For LiTa2AgO6 (Cmmm), the pressure that gives a volume per atom of 11.679 Å³, within 0.020 Å³, is sought here with CHGNet 0.3.0 in the chgnet package. Calculations can be carried out only at the following settings: 0, 2, 4 and 6 GPa.

The first run, at 0 GPa, gives 12.160 Å³. So far the result is too high, and pressure lowers the volume per atom. This points to 2 GPa as the next setting, which yields 12.002 Å³. A straight line through the last two runs reaches the target at about 6.1 GPa. The nearest available setting is 6 GPa, which gives 11.675 Å³. Here the result falls within the tolerance, which concludes the search.